From 12 crystals that contain scandium, a crystal is to be identified whose density is 3.434 g/cm³, within 0.100 g/cm³. The density is obtained one candidate at a time from HSE06 calculations in VASP 6.6.1.

For each candidate, the already known mean atomic mass is listed below.

| candidate | structure | mean atomic mass (u) |
|---|---|---|
| ScRhTe | half-Heusler | 91.8 |
| Sc2AlInN4 | P2/m | 36.0 |
| ScInAg2S4 | P222_1 | 63.0 |
| BaCaScTaO6 | F-43m | 49.9 |
| Sc3Ga3WO12 | R3 | 37.9 |
| Mg2ScCuS4 | Pmm2 | 35.7 |
| ScBN2 | R3m | 20.9 |
| Sc2Ge2O7 | C2/m | 31.6 |
| Sc2CuAgS4 | P222_1 | 48.7 |
| Sc6AsN5 | P31m | 34.6 |
| ScAg2AsS4 | P2/m | 58.0 |
| ScN | zinc blende | 29.5 |

Earlier results for crystals that contain scandium show that those with a higher mean atomic mass mostly have a higher density. This guides the choice of candidates. The search begins with Sc2Ge2O7. Its density is calculated to be 4.195 g/cm³. The result lies above the target. The next choice is therefore ScBN2, whose mean atomic mass of 20.9 u is lower. Its result is 3.490 g/cm³. This crystal is therefore the one sought, and the search ends.